At what biaxial strain in the (001) plane does Nb2W3 (Fmmm) arrive at a density of 15.47 g/cm³, give or take 0.05 g/cm³? The search below answers this with AM05 calculations in SIESTA. Because runs can only be performed at -3, -1.5, 0, +1.5 and +3 %, the question comes down to choosing among these settings.

The search begins at 0 %, where the result is 15.01 g/cm³.

It is known that stretching a crystal usually lowers its density. Since the value found so far is too low, the search shifts accordingly to −1.5 %, where the result is 15.25 g/cm³.

On a linear estimate, the target lies at about −2.9 %. The nearest setting that can be used is −3 %, and it gives 15.49 g/cm³.

This result is close enough to the target of 15.47 g/cm³, and the search stops.